## The biaxial strain in the (100) plane at which CoNiGe2 (Pmc2_1) reaches a target in-plane stress

The aim is to find the biaxial strain in the (100) plane at which the in-plane stress of CoNiGe2 (Pmc2_1) reaches 1.5 GPa, to within 0.2 GPa. The in-plane stress is calculated with PBE in VASP 6.6.1. Calculations are available only at the following settings: -1.5, -0.75, +0.75 and +1.5 %.

Starting at −0.75 %, the result is −0.9 GPa. The next run uses +0.75 % and gives 0.8 GPa. This choice follows from the value so far being too low, since more stretching needs more tensile stress. A linear estimate from the last two runs puts the target at about +1.37 %. The closest setting available is +1.5 %, and it gives 1.5 GPa. This value is acceptable, being within the tolerance, and the search concludes with three runs in all.